The task is to find the pressure that puts the mean nearest-neighbour distance of BaTiO3 (cubic perovskite) at 2.120 Å, with a tolerance of 0.002 Å. We calculate with r2SCAN, using GPAW. The available settings are 0, 4, 8, 12 and 16 GPa. There are no runs at any other setting.

First run, at 0 GPa: 2.169 Å. Current value: too high. The physics says that pressure usually brings the atoms closer together, so the next setting is 4 GPa, and it yields 2.153 Å. A straight line through the last two runs reaches the target at about 12.2 GPa. The nearest available setting is 12 GPa, which gives 2.127 Å. A linear estimate from the last two runs gives about 14.2 GPa. The closest available setting is 16 GPa, and it gives 2.115 Å. The results for 12 GPa and 16 GPa, two neighbouring settings, lie on either side of 2.120 Å. Neither is within the tolerance. Closest is 16 GPa, at 2.115 Å. Joining the two results with a straight line, the target is reached at about 14.3 GPa.